Using the unnamed code at the r2SCAN level, we searched for the biaxial strain in the (111) plane giving ZrN (rock salt) a maximum zone-centre phonon frequency without LO shift of 515 cm⁻¹, within 1 cm⁻¹. Only -2.4, -1.6, -0.8 and 0 % can be used as settings for the runs.

We started at -0.8 %, which gives 497 cm⁻¹. That is too low, and one run does not show which way to go, so we tried -1.6 % next, which gives 506 cm⁻¹. From the last two runs, a linear estimate gives roughly -2.40 %. The run at -2.4 %, the closest available, yields 515 cm⁻¹. That falls within the tolerance, which ends the search after three runs.

All runs are collected in the following table, in the order in which they were performed.

| strain (%) | max. phonon at Γ, no LO shift (cm⁻¹) |
|---|---|
| -0.8 | 497 |
| -1.6 | 506 |
| -2.4 | 515 |